The question here is which of 10 crystals of space group I4/mcm has an elastic constant C33 of 63.3 GPa, to within 6.0 GPa. We calculate the elastic constant C33 for one candidate at a time with PBEsol in the unnamed code. The volume per atom of each candidate is already known from earlier calculations and is listed below.

```
candidate  volume per atom (Å³)
In2Ir                     19.64
La2Zn                     26.95
CoPb2                     20.14
GaInTe2                   28.50
Ti5AlSb2                  17.36
InTlTe2                   31.48
In2Co                     18.26
CoGe2                     13.54
Th2Zn                     25.68
In2Rh                     19.54
```

The choice is guided by earlier results for crystals of space group I4/mcm, in which candidates with a larger volume per atom mostly have a lower elastic constant C33.

Starting with CoGe2, the result is 283.5 GPa.

Too high, then, so we look for a larger volume per atom and pick InTlTe2 (31.48 Å³). The result is 62.0 GPa.

This is the crystal in question, found after two runs.